The question is which of the 11 crystals with the Heusler structure reaches a lattice parameter a of 6.23 Å within 0.04 Å. Each candidate gets its own calculation with PET-OMat-S in UPET 0.3.1. The candidates and their known mean atomic mass are as follows:

| candidate | mean atomic mass (u) |
|---|---|
| AgAuPd2 | 129.4 |
| Ti2AlMo | 54.7 |
| LuInCu2 | 104.2 |
| MgGaNi2 | 52.9 |
| V2RuRe | 97.3 |
| AlGaCo2 | 53.6 |
| Sr2NdIn | 108.6 |
| InFeCo2 | 72.1 |
| V2FeSi | 46.5 |
| LiGa2Sn | 66.3 |
| MnPd2Ge | 85.1 |

In crystals with the Heusler structure, mean atomic mass and lattice parameter a mostly rise together, according to earlier results. So a higher mean atomic mass points to a larger lattice parameter a. This guides the choice. The first candidate is InFeCo2. Its lattice parameter a comes out at 5.97 Å. This is below the target. A candidate with a higher mean atomic mass is needed, and MnPd2Ge (85.1 u) is chosen. It gives 6.23 Å. This crystal meets the target of 6.23 Å. The search stops here.